**Target maximum zone-centre phonon frequency without LO shift of AlGa2As3 (Imm2) and the biaxial strain in the (001) plane that yields it**

For AlGa2As3 (Imm2), we vary the biaxial strain in the (001) plane until the maximum zone-centre phonon frequency without LO shift matches 312.93 cm⁻¹ within 0.90 cm⁻¹. All runs use GFN1-xTB in tblite. The available settings are limited to -0.8, 0, +0.8 and +1.6 %.

At 0 %, the first calculation yields 324.97 cm⁻¹. The value exceeds the target. To find the direction, we run a second calculation at +0.8 %, which gives 319.10 cm⁻¹.

A straight line through the last two runs reaches the target at about +1.64 %. The nearest available setting is +1.6 %, which gives 312.90 cm⁻¹. This value is within the tolerance, which ends the search.

The table below lists all runs described above in the order in which we performed them.

\begin{tabular}{lr}
\hline
strain (\%) & max. phonon at Γ, no LO shift (cm⁻¹) \\
\hline
0 & 324.97 \\
0.8 & 319.10 \\
1.6 & 312.90 \\
\hline
\end{tabular}